Here we search 11 crystals that contain sulfur for one with a Young's modulus of 161 GPa, with a tolerance of 4 GPa. Each step is a PET-OMat-S calculation in UPET for a single candidate.

From earlier calculations, we already know the volume per atom of each candidate. They are listed here.

| candidate | structure | volume per atom (Å³) |
|---|---|---|
| BaCu2S2 | I4/mmm | 19.366 |
| Zn2HgS3 | I-4m2 | 22.260 |
| NaSbSeS | R3m | 24.888 |
| AlGaIn2Se4S2 | P1 | 22.931 |
| MgBe3HgS5 | R3m | 18.268 |
| PdSnTe2S2 | P2/m | 25.393 |
| Ge8Se5S3 | C2/m | 21.765 |
| TaCu3Te2S2 | Cmm2 | 23.903 |
| SnPb5Se3S3 | Cm | 28.234 |
| CrMoC2S2 | P2/m | 13.428 |
| LiBiS2 | R-3m | 21.715 |

Among crystals that contain sulfur, earlier results show that the Young's modulus is mostly lower when the volume per atom is larger. This guides our choice of candidate. First up is BaCu2S2, for which we obtain 83 GPa. We are below the target, so we go to CrMoC2S2, whose volume per atom of 13.428 Å³ is smaller. This gives 201 GPa. The result is above the target. Following the rule of thumb, we move to a larger volume per atom and choose MgBe3HgS5 (18.268 Å³), which gives 91 GPa. The search is now finished, and it has not found the crystal we were after. From the rule behind the search and the values computed so far, the volume per atom should fall between 13.428 Å³ and 18.268 Å³. Checking the remaining candidates shows that none of them is in this range. The nearest result came from CrMoC2S2, at 201 GPa.